Objective: identify which of 10 crystals that contain tin has a band gap of 2.648 eV, within 0.100 eV. The band gap is calculated for one candidate at a time with SCAN in VASP 6.6.1. Prior to these calculations, all structures were relaxed with PBE.

Candidates and their known mean atomic mass:

| candidate | structure | mean atomic mass (u) |
|---|---|---|
| HfMo2SnS8 | C2/m | 62.13 |
| Sn2TeS | P4/mmm | 99.27 |
| ZnSnO2 | R-3m | 54.02 |
| GeSn | I-4m2 | 95.67 |
| SnPbBi2 | P3m1 | 185.97 |
| Mg6SiGeSn | Imm2 | 40.58 |
| SnC2O6 | C222 | 26.53 |
| Si4Ge3Sn | R3m | 56.12 |
| Si2Sn | I-4m2 | 58.29 |
| Si2GeSnO8 | Cmmm | 31.29 |

Selection rule, valid for crystals that contain tin: a higher mean atomic mass mostly indicates a smaller band gap, according to earlier results.

Run 1, Si4Ge3Sn: 0.360 eV.

Since the value falls short of the target, the search moves to a lower mean atomic mass. SnC2O6, at 26.53 u, gives 2.621 eV.

The search is complete: the crystal sought has been identified after two runs.